This search varies the share of C replaced by Si for C (P6_3/mmc). The target is a density of 3.0 g/cm³, give or take 0.1 g/cm³. The calculations use MACE-MPA-0 in MACE. The runs are limited to 0, 37.5, 62.5, 87.5 and 100 %.

We start at 87.5 %. The result is 2.4 g/cm³. The value is too low. With one point the direction is unclear. At 62.5 %, the second run gives 3.0 g/cm³. This is close enough to the target of 3.0 g/cm³. The search is complete.